Finding a crystal with a chosen substitution energy among gold-doped crystals

The question: which of 9 gold-doped crystals has a substitution energy of 5.02 eV, within 0.20 eV? The substitution energy is calculated with r2SCAN in the unnamed code, one candidate at a time. Previous calculations already give one property for each candidate. That property is the distance to the site's neighbours. The table shows it.

| candidate | crystal structure | defect | mean distance to neighbours (Å) |
|---|---|---|---|
| ZnGeN2 | Pna2_1 | Au-doped, cell of 32 atoms | 2.2432 |
| SrCu2O3 | Cmmm | Au-doped, cell of 36 atoms | 2.0340 |
| ZnIn2SnAs4 | I-42m | Au-doped, cell of 32 atoms | 2.5268 |
| Co5NiS8 | F-43m | Au-doped, cell of 56 atoms | 2.3507 |
| CdP2 | Pna2_1 | Au-doped, cell of 24 atoms | 2.4775 |
| InGaZnO4 | R3m | Au-doped, cell of 28 atoms | 2.2218 |
| Ti | hcp | Au-doped, cell of 36 atoms | 2.9016 |
| Cu3Pd | Cu3Au type | Au-doped, cell of 32 atoms | 2.6232 |
| Co3Ni2Si10 | C2/m | Au-doped, cell of 30 atoms | 2.5038 |

For gold-doped crystals, distance to the site's neighbours and substitution energy tend to move in opposite directions. A larger distance to the site's neighbours mostly means a lower substitution energy. This trend steers the search.

First candidate: Au-doped ZnGeN2, with a substitution energy of 4.43 eV. The result is too low. Au-doped InGaZnO4 has a smaller distance to the site's neighbours, namely 2.2218 Å. It comes out at 5.15 eV. This is the crystal we wanted. No further candidates are needed.